Exercise: screening crystals of three elements for a target volume per atom

The task is to find, among 12 crystals of three elements, a crystal with a volume per atom of 18.92 Å³, within 0.60 Å³. The volume per atom is computed for one candidate after another, using TPSS in VASP.

We already have the mean atomic mass for each crystal. It is shown in the table.

| candidate | structure | mean atomic mass (u) |
|---|---|---|
| ZrTi3O8 | Immm | 30 |
| BaMg2Bi2 | P-3m1 | 121 |
| AlInAs2 | R3m | 73 |
| KYS2 | R-3m | 48 |
| Li2AuSn | F-43m | 82 |
| YGaN2 | R-3m | 47 |
| ZrMoN2 | P-6 | 54 |
| HfSiC2 | P3m1 | 58 |
| Pb2Se3S | Fmm2 | 114 |
| MnGaNi2 | I4/mmm | 61 |
| Pd2SiGe | Pmc2_1 | 78 |
| ZnSnO3 | R3c | 46 |

Earlier results give us a guide for crystals of three elements. The mean atomic mass and the volume per atom mostly rise together in them. So a higher mean atomic mass points to a larger volume per atom. The first candidate is ZrMoN2. Its volume per atom comes out as 11.82 Å³. This is too low. So we choose a crystal with a higher mean atomic mass: Pd2SiGe, with 78 u. It gives 15.42 Å³. That value is too low. A higher mean atomic mass should help, so we try Li2AuSn (82 u). The result is 17.23 Å³. The result falls short of the target. The next candidate should have a higher mean atomic mass. We take Pb2Se3S, whose mean atomic mass is 114 u, and obtain 26.23 Å³. Consider the range that the search rule and the earlier results allow. The wanted mean atomic mass lies between 82 u and 114 u. We check the untried candidates against this range. None of them falls inside it. The best result remains 17.23 Å³, obtained for Li2AuSn.